To answer at which share of Hf replaced by Zr the lattice parameter c of HfO2 (Pbca) reaches 10.28 Å within 0.01 Å, runs with SevenNet-l3i5 in SevenNet 0.13.0 are carried out. Within this work, runs are possible at 0, 25, 50, 87.5 and 100 % and at no other settings.

The first run, at 100 %, gives 10.36 Å. A value that is too high at an end of the range leaves just one direction to go. So the search moves to 50 %. This run gives 10.28 Å. Since this result is close enough to the target of 10.28 Å, the search ends.